This search asks which pressure gives GeTe (R3m) a linear thermal expansion coefficient at 300 K of 11.02 ×10⁻⁶/K, with a tolerance of 0.20 ×10⁻⁶/K. The answer comes from a series of calculations with PBEsol in VASP 6.6.1. Only 0, 1.5, 3 and 4.5 GPa are available as settings for the runs, and any answer must be chosen from among them.

The first run is made at 0 GPa and gives a value of 13.55 ×10⁻⁶/K. Since the first run sat at the edge of the available settings and its value was too high, all remaining candidates lie on one side. Of these, 3 GPa comes next, and it gives 11.13 ×10⁻⁶/K. The result lies within the tolerance, which means the search is finished. Reaching 11.02 ×10⁻⁶/K took two runs.